The goal is a mean nearest-neighbour distance of 2.277 Å for FeNiSi2 (Pmn2_1), within 0.002 Å. We change the biaxial strain in the (001) plane and calculate the mean nearest-neighbour distance with PET-OMat-S, using UPET. Pick the setting from this list: -4.5, -3, -1.5 and 0 %. Other values cannot be run.

The search starts at 0 %, with a result of 2.289 Å.

The current value is too high. Because stretching a crystal usually moves its atoms apart, the next setting is -1.5 %. This run gives 2.277 Å. This is close enough to 2.277 Å. We stop after two runs.